### Searching crystals of space group C2/m for a given maximum atomic spin moment

This search runs through 10 crystals of space group C2/m one by one. It stops at a maximum atomic spin moment of 1.0 μB, within 0.1 μB. All calculations use LDA in SIESTA 5.4.2.

Earlier calculations supply the mean nearest-neighbour distance for each candidate. The table below gives them.

| candidate | mean nearest-neighbour distance (Å) |
|---|---|
| VPt2Te6 | 2.68 |
| Ti2NbVO8 | 1.94 |
| V3Se4 | 2.46 |
| Sr2RuSnO6 | 2.08 |
| MnCoPd2 | 2.59 |
| VO2 | 1.80 |
| V3Te4 | 2.65 |
| FeHgPd2O4 | 1.93 |
| V3S4 | 2.31 |
| Co5Rh | 2.41 |

Among crystals of space group C2/m, a larger mean nearest-neighbour distance mostly goes with a larger maximum atomic spin moment. Earlier results show this. The choice of candidate follows it. The opening candidate, V3Se4, yields 1.7 μB. The result exceeds the target. So the search moves to a smaller mean nearest-neighbour distance, picking Sr2RuSnO6 (2.08 Å). The result is 1.3 μB. That is too high. The next candidate has a smaller mean nearest-neighbour distance: FeHgPd2O4, at 1.93 Å. It gives 1.5 μB. The result for FeHgPd2O4 moved away from the target. This goes against the rule of thumb. The mean nearest-neighbour distance alone does not decide the outcome. We are above the target. We pick a crystal with a smaller mean nearest-neighbour distance. That is VO2, with 1.80 Å, and it gives 1.0 μB. This is the crystal sought. The search ends.